# Matching a required maximum gap near the Fermi level among cadmium-doped crystals

Among 11 cadmium-doped crystals, one with a maximum gap near the Fermi level of 3.51 eV to within 0.10 eV is sought. Each candidate in turn is calculated with PBE in the unnamed code. Previous calculations provide the distance to the site's neighbours for all candidates.

| candidate | crystal structure | defect | mean distance to neighbours (Å) |
|---|---|---|---|
| SrLiSbS3 | P2_1/c | Cd-doped, cell of 24 atoms | 2.66 |
| NaLaO2 | I4_1/amd | Cd-doped, cell of 32 atoms | 2.52 |
| LaYAl2O6 | Imm2 | Cd-doped, cell of 40 atoms | 2.17 |
| Ga4In2SeS5 | – | Cd-doped, sheet, cell of 36 atoms | 2.63 |
| Al2GaInO6 | Cm | Cd-doped, cell of 30 atoms | 2.30 |
| GaAlAs2 | R3m | Cd-doped, cell of 28 atoms | 2.62 |
| MnS | R-3m | Cd-doped, cell of 28 atoms | 2.67 |
| Y3In2N5 | R-3m | Cd-doped, cell of 30 atoms | 2.48 |
| ScAlIn2N4 | P2/m | Cd-doped, −1% biaxial strain in the (001) plane, cell of 32 atoms | 2.34 |
| InGaZnO4 | R3m | Cd-doped, cell of 49 atoms | 2.20 |
| ZnSb2O4 | P4_2/mbc | Cd-doped, cell of 28 atoms | 2.30 |

The choice of candidates rests on earlier results for cadmium-doped crystals: in these, a larger distance to the site's neighbours usually comes with a smaller maximum gap near the Fermi level.

The first candidate is Cd-doped MnS, whose maximum gap near the Fermi level comes out as 0.78 eV. The result is too low. The next candidate therefore has a smaller distance to the site's neighbours: Cd-doped InGaZnO4, at 2.20 Å, which gives 1.03 eV. To raise the value, a crystal with a smaller distance to the site's neighbours is needed. Cd-doped LaYAl2O6, with 2.17 Å, gives 3.94 eV. After three runs, the search closes without a crystal of the required kind. The rule applied throughout, together with the values obtained, points to a distance to the site's neighbours between 2.17 Å and 2.20 Å, yet no remaining candidate lies in that range. Of the computed crystals, Cd-doped LaYAl2O6 comes nearest, with 3.94 eV.